# Target band gap of Si3SnO8 (Immm) and the corresponding biaxial strain in the (010) plane

The task is to find the biaxial strain in the (010) plane at which the band gap of Si3SnO8 (Immm) reaches 3.929 eV, to within 0.070 eV. Calculations with PBE in the unnamed plane-wave code are used to answer it. Calculations can only be run at the following settings: -3, -1.5, 0, +1.5 and +3 %.

The initial run was made at 0 % and gave 3.288 eV.
The value is below the target. With only one point the direction is unknown, so we tried -3 %, which gives 3.971 eV.
The value falls within tolerance, which concludes the search after two runs.
Interpolated between runs, the setting for exactly 3.929 eV is approximately -2.82 %.